Calculations with PBE in the unnamed plane-wave code were used to determine at which biaxial strain in the (001) plane the in-plane stress of GaCuSiO4 (Cc) comes to -1.44 GPa, within 0.20 GPa. Runs are available at -1, -0.5, +0.5 and +1 % and at no other settings, which means the setting in question can only be one of these.

The first run, at +1 %, gives 1.47 GPa.

It is known that more stretching needs more tensile stress. With the current value too high, this pointed the search toward +0.5 %, and the run there gave 0.75 GPa.

A straight line through the last two runs reaches the target at about -1.02 %, so the nearest available setting, -1 %, is taken next and gives -1.57 GPa.

That is close enough to -1.44 GPa to fall within the tolerance, and no further runs were needed.